We searched 9 films with (11-20) faces for an ionisation energy of 6.785 eV within 0.080 eV, calculating one candidate at a time with PBE0@PBE in GPAW. These calculations use structures relaxed with r2SCAN.

Earlier calculations give the band gap of each candidate:

| candidate | crystal structure | film | band gap (eV) |
|---|---|---|---|
| Cd2HgS3(11-20) | P3m1 | 6.2 Å | 2.994 |
| CaGaGeH(11-20) | P3m1 | 4.2 Å | 1.683 |
| KBiS2(11-20) | R-3m | 6.1 Å | 2.041 |
| Ca2PI(11-20) | R-3m | 17.2 Å | 3.006 |
| Al2O3(11-20) | R3m | 10.6 Å | 5.932 |
| Al2InP3(11-20) | P3m1 | 8.0 Å | 2.809 |
| Cd2TeSe(11-20) | P3m1 | 6.7 Å | 3.084 |
| GeSnSeS(11-20) | R3m | 6.0 Å | 1.913 |
| MgTe(11-20) | wurtzite | 11.4 Å | 4.110 |

Earlier results show that, for films with (11-20) faces, the ionisation energy is mostly higher when the band gap is larger. This guides which candidate comes next.

1. We start with GeSnSeS(11-20), which gives 5.603 eV.
2. Since the value is too low, we pick Cd2TeSe(11-20) with its larger band gap (3.084 eV) and obtain 6.473 eV.
3. Too low. Next is MgTe(11-20), with the larger band gap of 4.110 eV, giving 6.709 eV.

That matches 6.785 eV within tolerance, and this crystal is the one looked for, found after three runs.